### Finding the pressure at which SrSiO3 (cubic perovskite) reaches a chosen lattice parameter a

For SrSiO3 (cubic perovskite), the question is what pressure gives a lattice parameter a of 3.58 Å, within 0.01 Å. Runs at different settings were calculated in Quantum ESPRESSO with PBEsol. Only a fixed set of settings is available for the runs, namely 0, 5, 10 and 15 GPa.

The search starts at 0 GPa, where the result is 3.65 Å. The current result is too high. From physics it is known that pressure usually shortens the lattice parameters. Following this, the next run used 5 GPa and gave 3.63 Å.

The last two results suggest, using a straight line, that the target lies at about 17.5 GPa. The run at 15 GPa, the nearest available setting, gives 3.58 Å. This meets the target: at 15 GPa, the value is 3.58 Å, after three runs in total.

The following table gathers every run from this section, listed in the order they were made.

| pressure (GPa) | a (Å) |
|---|---|
| 0 | 3.65 |
| 5 | 3.63 |
| 15 | 3.58 |